### A worked example: pressure and the mean nearest-neighbour distance of Al4SbAsP2 (Pmm2)

The task is to find the pressure at which Al4SbAsP2 (Pmm2) has a mean nearest-neighbour distance of 2.434 Å. A result within 0.003 Å counts. We use PET-OMat-S in UPET. The available settings are 0, 1.5, 3 and 6 GPa. No values in between can be computed here.

Our starting point is 0 GPa. There the value is 2.453 Å.

Physics tells us that pressure usually brings the atoms closer together. The value is too high, so we step to 1.5 GPa. The result is 2.436 Å.

This is within the tolerance, and the search ends. In total we made two runs.